Which of 14 crystals of 5 elements has a maximum zone-centre phonon frequency without LO shift of 3584.29 cm⁻¹? A deviation of up to 30.00 cm⁻¹ is accepted. The maximum zone-centre phonon frequency without LO shift is computed with PBEsol in Quantum ESPRESSO, for one crystal after another. The search uses the known mean atomic mass of each candidate, given below.

| candidate | structure | mean atomic mass (u) |
|---|---|---|
| KMg2BO3F2 | R32 | 21 |
| SrZrTiPbO6 | Pmm2 | 53 |
| BaMgHfTiO6 | F-43m | 48 |
| YScGaInN4 | P2/m | 47 |
| BaLi2MgP2O8 | P-3m1 | 26 |
| KBe2BO3F2 | R32 | 17 |
| Na2GaH4ClO4 | P4/nmm | 18 |
| KCd2BO3F2 | R32 | 40 |
| BaMgAg2P2O8 | P-3m1 | 41 |
| ZnHg3TeSe2S | Amm2 | 123 |
| BaSrTiSnO6 | Pmm2 | 49 |
| KSrSiO3F | P-6m2 | 32 |
| KSrZrNbO6 | F-43m | 41 |
| RbSrCO3F | P-6m2 | 36 |

The choice of candidates is guided by earlier results for crystals of 5 elements. In these, the maximum zone-centre phonon frequency without LO shift is mostly lower when the mean atomic mass is higher.

The search starts with ZnHg3TeSe2S. The result is 229.94 cm⁻¹. This result is too low. The next candidate therefore has a lower mean atomic mass. It is Na2GaH4ClO4, with a mean atomic mass of 18 u. Its result is 3575.18 cm⁻¹. This crystal meets the tolerance. The search among candidates is complete.